This entry determines, by calculations with PBEsol in VASP, the strain along [100] under uniaxial stress that brings the density of SiGe2Pb (Pmm2) to 6.034 g/cm³ within 0.004 g/cm³. Runs can be performed only at -1.6, -0.8, 0, +0.8 and +1.6 %.

Starting at 0 %, one obtains 6.080 g/cm³. The search has so far produced a value that is too high. Because stretching a crystal usually lowers its density, it proceeds to +1.6 %, where the result is 6.034 g/cm³. This falls within the tolerance of the target, so the search ends.